The aim is to find, among 10 crystals of space group P4/mmm, one with an effective electron mass of 0.114 mₑ, give or take 0.020 mₑ. Candidates are calculated one by one with AM05 in VASP 6.6.1.

The table below shows each candidate's minimum direct gap, as found in earlier calculations.

\begin{tabular}{lr}
\hline
candidate & minimum direct gap (eV) \\
\hline
Sr2TiPbO6 & 0.937 \\
CaZrAl2O6 & 2.422 \\
KBaI2Br & 3.592 \\
ZrAl2PbO6 & 2.645 \\
SrMgO2 & 1.942 \\
SrMgS2 & 1.617 \\
HfPbSO2 & 1.427 \\
SrMgSe2 & 0.907 \\
Ba2TiPbO6 & 1.238 \\
AlPb2SbO6 & 1.058 \\
\hline
\end{tabular}

Among crystals of space group P4/mmm, a larger minimum direct gap has mostly gone with a larger effective electron mass in earlier results. That is used here to pick candidates.

First up is KBaI2Br, which gives 0.442 mₑ.

That is too high, so a crystal with a smaller minimum direct gap is next: SrMgO2, whose minimum direct gap is 1.942 eV. It gives 0.273 mₑ.

The result is above the target. Moving to a smaller minimum direct gap, we try Ba2TiPbO6 (1.238 eV), which gives 0.293 mₑ.

Here the rule of thumb fails: Ba2TiPbO6 lands further from the target. Minimum direct gap is clearly only part of the picture. The search continues. The next candidate, SrMgSe2, has a smaller minimum direct gap of 0.907 eV, since the last result was too high. It gives 0.120 mₑ.

That is a match, which ends the search after four runs.